## Finding the biaxial strain in the (10-10) plane that gives Al4GaInN6 (P3m1) a desired volume per atom

At which biaxial strain in the (10-10) plane does the volume per atom of Al4GaInN6 (P3m1) come to 11.31 Å³, within a tolerance of 0.02 Å³? To answer this, a series of LDA calculations was run in VASP 6.6.1. Calculations are available only at 0, +1, +2 and +3 %, so the answer can be given only in terms of these settings.

A first calculation at +3 % gives a value of 11.62 Å³. The present value is too high. Given that stretching a crystal usually gives it more volume, the appropriate step is towards +1 %, and the run at that setting returned 11.32 Å³. No further calculation is required, as this result already lies within the tolerance.